Finding the strain along [001] under uniaxial stress that gives Sc4InN5 (Immm) a target minimum direct gap

Using VASP at the LDA level, we searched for the strain along [001] under uniaxial stress giving Sc4InN5 (Immm) a minimum direct gap of 0.610 eV, within 0.007 eV. The settings open to us are limited to -1.2, 0, +1.2 and +2.4 %.

A first calculation at 0 % yields 0.658 eV.

Too high, but a single run gives no direction, so we added a run at +1.2 %. It gives 0.613 eV.

Close enough to 0.610 eV, so the search is complete.